This entry searches 11 crystals that contain titanium for a maximum zone-centre phonon frequency without LO shift of 765.8 cm⁻¹, allowing a deviation of 20.0 cm⁻¹. Each candidate is calculated separately with PET-OMat-S in UPET.

The table below gives, for each candidate, the mean nearest-neighbour distance obtained in earlier calculations.

| candidate | structure | mean nearest-neighbour distance (Å) |
|---|---|---|
| CaTiO3 | R3m | 1.984 |
| Ti2AlCo | R3m | 2.586 |
| TiPdSi2 | Pmmm | 2.670 |
| Ti2Pt2SiGe | R3m | 2.550 |
| TiAl2Ru3 | P-3m1 | 2.610 |
| Ti3Ni2Mo | P4/mmm | 2.631 |
| BaTiTe2H2 | Pmm2 | 2.362 |
| TiTaNb2Ir8 | R3m | 2.665 |
| TiFe | CsCl type | 2.558 |
| HfTiCo2Si2 | P2_1/m | 2.418 |
| Ti2VWO8 | C2/m | 1.985 |

The selection is guided by a trend found earlier for crystals that contain titanium: those with a larger mean nearest-neighbour distance tend to have a lower maximum zone-centre phonon frequency without LO shift. The first calculation concerns HfTiCo2Si2, and the result is 418.3 cm⁻¹. This is too low, so a crystal with a smaller mean nearest-neighbour distance is taken next: Ti2VWO8, whose mean nearest-neighbour distance is 1.985 Å. It gives 764.8 cm⁻¹. This value agrees with the target of 765.8 cm⁻¹ within the tolerance, so this crystal is the one sought.